Calculations with PBE in VASP 6.6.1 were used to find the biaxial strain in the (0001) plane at which the maximum zone-centre phonon frequency without LO shift of LaCl3 (P6_3/m) is 231.91 cm⁻¹, within 0.40 cm⁻¹. The setting can only take the values 0, +1.2, +2.4 and +3.6 %.

First run, at +2.4 %: 234.23 cm⁻¹.

That is too high, and one run does not show which direction helps, so I ran +1.2 % as well: 237.08 cm⁻¹.

A straight-line estimate through the last two runs gives about +3.4 %. Running the nearest setting, +3.6 %, yields 231.81 cm⁻¹.

That is within the tolerance of the target, so the search stops here after three runs.